Finding the share of Se replaced by S that gives Ga2TeSe2 (I4_1md) the wanted density

For Ga2TeSe2 (I4_1md), I look for the share of Se replaced by S that brings the density to 4.73 g/cm³, with a tolerance of 0.03 g/cm³. Each run is a PBEsol calculation in VASP 6.6.1. The settings at which I am able to carry out runs are 0, 25, 50, 75 and 100 %.

My first run is at 75 %. The result is 4.55 g/cm³.

The value so far is too low, but I do not yet know which way to go. A second run at 50 % gives 4.73 g/cm³.

The result is close enough to the target, so I end the search after two runs.